**Selecting from crystals that contain magnesium by their effective hole masses**

Which of 11 crystals that contain magnesium has an effective hole mass of 0.274 mₑ, within 0.050 mₑ? To answer this, GLLB-SC calculations are run in GPAW 26.7.0 on one candidate after another. Structural relaxation had been carried out with r2SCAN before the properties were calculated.

Earlier calculations provide the band gap of each candidate, and the table below summarises them.

| candidate | band gap (eV) |
|---|---|
| MgZnCdTeSe2 (Cmc2_1) | 2.1 |
| MgCd3HgSe5 (Cm) | 1.4 |
| Mg2CdSe2S (Cmc2_1) | 4.0 |
| MgPbS2 (P3m1) | 2.6 |
| Mg5ZnO6 (P31m) | 6.1 |
| MgZn3Cd4Te5Se3 (Pm) | 1.4 |
| Mg2TiGeO6 (R3) | 5.7 |
| MgSnTeSe (P3m1) | 0.8 |
| MgZnCd2Hg2Te6 (C2) | 1.0 |
| MgZn3O4 (P3m1) | 3.0 |
| Mg2Cd4Se3S3 (P3m1) | 2.2 |

Earlier results for crystals that contain magnesium indicate that a larger band gap mostly goes together with a larger effective hole mass. The choice of candidates was based on this. Starting with Mg2CdSe2S, the calculated effective hole mass is 0.650 mₑ. This is too high, so a crystal with a smaller band gap is tried next: MgZn3O4, whose band gap is 3.0 eV. It gives 0.763 mₑ. The result for MgZn3O4 moved away from the target, contrary to the rule of thumb, which shows that the band gap is not the only factor. The search nevertheless continues. With the result too high, MgCd3HgSe5 is chosen next for its smaller band gap of 1.4 eV. It gives 0.261 mₑ. This value meets the target within the tolerance, so this crystal is the one being looked for.